**The density of crystals of the Cu3Au type and the closest match to a target**

A density of 3.681 g/cm³, within 0.300 g/cm³, is the target for a search among 13 crystals of the Cu3Au type. The calculations use PBEsol+D3(BJ)+ATM in GPAW, one candidate after another.

The mean atomic mass of each candidate is already known:

| candidate | mean atomic mass (u) |
|---|---|
| NbRu3 | 99.03 |
| PtMo3 | 120.73 |
| Ni3Si | 51.04 |
| In3Sb | 116.55 |
| Ti3Sn | 65.58 |
| Cu3Pd | 74.26 |
| AlCo3 | 50.95 |
| TiAl3 | 32.20 |
| Ti3Nb | 59.13 |
| TiRh3 | 89.15 |
| TiPt3 | 158.28 |
| Fe3Ge | 60.04 |
| InAg3 | 109.61 |

The search is guided by a trend seen in earlier results for crystals of the Cu3Au type: where the mean atomic mass is higher, the density is mostly higher as well. The calculation for AlCo3 comes first and yields 7.855 g/cm³. The result is too high. A crystal with a lower mean atomic mass follows, TiAl3 at 32.20 u, and gives 3.591 g/cm³. This crystal meets the target of 3.681 g/cm³ within the tolerance and is the one that was looked for.